**Search over the pressure for a target density of SrZn2Ge2 (I4/mmm)**

The aim of this part was to find the pressure at which the density of SrZn2Ge2 (I4/mmm) reached 6.19 g/cm³, within 0.01 g/cm³. To answer this, calculations were run with PBEsol in SIESTA. We were able to run the calculations at 0, 0.5, 1 and 1.5 GPa and at no other settings.

The search began at 0.5 GPa, with a result of 6.11 g/cm³. At this point the value was too low. From physics, pressure raises the density. Following this, 1.5 GPa was run next and gave 6.20 g/cm³. This was within the tolerance of the target, so the search ended. Interpolating between the runs, exactly 6.19 g/cm³ would have been reached at about 1.389 GPa.